## How to find the pressure that gives Ni3Sn2S2 (R-3m) a wanted lattice parameter c

Here we search for the pressure that gives Ni3Sn2S2 (R-3m) a lattice parameter c of 12.8676 Å, with a tolerance of 0.0090 Å, by running r2SCAN calculations in the unnamed code. Runs are available at 0, 2.5, 5 and 7.5 GPa and at no other settings.

We start at 0 GPa and get 13.0416 Å. The result is too high, and pressure usually shortens the lattice parameters. Following that, we choose 5 GPa for the next run and obtain 12.9201 Å. The straight line through our last two points crosses the target near 7.2 GPa. Running at 7.5 GPa, the closest setting, gives 12.8708 Å. This lies within the tolerance, so we are done.